We search 9 films with (010) faces that contain sulfur for one with an ionisation energy of 4.982 eV, give or take 0.080 eV, running HSE06@PBE in GPAW 26.7.0 for one candidate at a time. We take structures that were relaxed beforehand with PBEsol, not with the method of these calculations. Earlier calculations give the band gap for each candidate, listed in the table below.

```
candidate       crystal structure    film  band gap (eV)
Pb5SeS4(010)                 Immm   8.9 Å          1.329
GeSnS2(010)                    Cm   5.9 Å          0.839
SrSO3(010)                 P2_1/m   7.9 Å          5.324
AgPS3(010)                   C2/m  13.5 Å          2.599
SrSnS3(010)                  Pnma   5.8 Å          2.607
Zn2CdHgS4(010)                 Cm   7.9 Å          2.814
ZnCd2SeS2(010)               Imm2   6.1 Å          2.575
Ge5Te3S2(010)                  Cm   4.0 Å          2.002
Ga2SeS2(010)                   Cc  13.1 Å          2.441
```

The choice follows a trend from earlier results: in films with (010) faces that contain sulfur, the band gap and ionisation energy mostly rise together, so a larger band gap points to a higher ionisation energy.

First candidate: ZnCd2SeS2(010). Its ionisation energy comes out at 6.150 eV. Too high. We pick GeSnS2(010) with a smaller band gap of 0.839 eV and obtain 4.575 eV. A straight line through the last two results puts the target at a band gap of about 1.288 eV. Of the candidates left, Pb5SeS4(010) comes nearest (1.329 eV) and gives 4.672 eV. We need a higher value and turn to Ge5Te3S2(010), with a larger band gap of 2.002 eV. It returns 5.316 eV. The search ends with no match after four runs. Judging by the results and the guiding rule, the wanted band gap lies between 1.329 eV and 2.002 eV, but the untried candidates offer nothing there. The best result remains 4.672 eV for Pb5SeS4(010).